The effective hole mass of crystals of four elements: a targeted search

Which of 11 crystals of four elements has an effective hole mass of 0.457 mₑ, within 0.080 mₑ? The candidates are calculated one by one with PBEsol in VASP. For each candidate, the minimum direct gap has been obtained in earlier calculations. These values are as follows.

```
candidate    structure  minimum direct gap (eV)
K6ZnCdH10        I-42m                     3.49
AlGaAsP           Pmm2                     1.33
Sc2AlInO6        P-6m2                     2.72
SrAlInO4           R3m                     2.13
Hf2SiGeO8         P2/m                     1.74
CaCd2C3N6         C2/m                     2.78
KAgH2O2           Pma2                     1.34
B4SbAs2P           R3m                     1.39
TaPbNO2         P4/mmm                     0.53
Zr4PdPt3Ge4      P-43m                     0.99
YSc3B4O12          R32                     4.77
```

Earlier results for crystals of four elements show that those with a larger minimum direct gap mostly have a larger effective hole mass. This guides the choice of candidates.

1. Starting with YSc3B4O12, the calculation gives an effective hole mass of 2.362 mₑ.
2. This is too high, so a crystal with a smaller minimum direct gap is taken next: CaCd2C3N6, whose minimum direct gap is 2.78 eV. It gives 1.349 mₑ.
3. A straight line through the last two results puts the target at a minimum direct gap of about 1.03 eV. Of the remaining candidates, Zr4PdPt3Ge4 comes nearest (0.99 eV), and it gives 0.429 mₑ.

The result matches the target of 0.457 mₑ, so this is the crystal that was looked for.